# TiNbSiGe (Pmmm): volume per atom as a function of pressure

Which pressure gives TiNbSiGe (Pmmm) a volume per atom of 15.4 Å³? The tolerance is 0.1 Å³. Runs with PBE in Quantum ESPRESSO 7.5 settle this. The permitted settings are 0, 2.5, 5 and 10 GPa. Runs at other settings are not possible.

The search starts at 10 GPa. The value there is 15.0 Å³.

The result up to now is too low. The relevant fact is that pressure lowers the volume per atom. This points toward 5 GPa. At 5 GPa the value is 15.4 Å³. The result matches the target of 15.4 Å³ within the tolerance. The search stops after two runs.